Finding the pressure that gives YAlInN3 (Imm2) a chosen lattice parameter b

The aim here is to find the pressure at which the lattice parameter b of YAlInN3 (Imm2) comes to 4.626 Å, within 0.007 Å. Each step is a PET-OMAD-S calculation run in UPET 0.3.1. Calculations are available only at 0, 4, 8 and 16 GPa, so the answer has to be one of these settings.

The search opens with a run at 0 GPa, which gives 4.667 Å. 8 GPa is the next choice: the value is too high, and pressure usually shortens the lattice parameters. It yields 4.587 Å. The linear estimate from the last two runs is about 4.1 GPa. The nearest setting we can use is 4 GPa, giving 4.623 Å. This is within the tolerance, so the search ends here.